At which biaxial strain in the (110) plane does the volume per atom of Na2S (antifluorite) reach 23.24 Å³, within 0.10 Å³? This is answered with MACE-MPA-0 calculations in MACE 0.3.16. Calculations can be carried out only at the following settings: -3, -1.5, 0, +1.5 and +3 %.

Starting at +3 %, the result is 24.74 Å³. So far the result is too high, and stretching a crystal usually gives it more volume. This points to +1.5 % as the next setting, which yields 24.24 Å³. Using a straight line through the last two runs, the estimate is about −1.5 %. The nearest setting, −1.5 %, yields 23.24 Å³. This is within the tolerance of the target, and the search ends.

All runs described above are listed below in the order in which they were made.

| strain (%) | volume per atom (Å³) |
|---|---|
| 3 | 24.74 |
| 1.5 | 24.24 |
| −1.5 | 23.24 |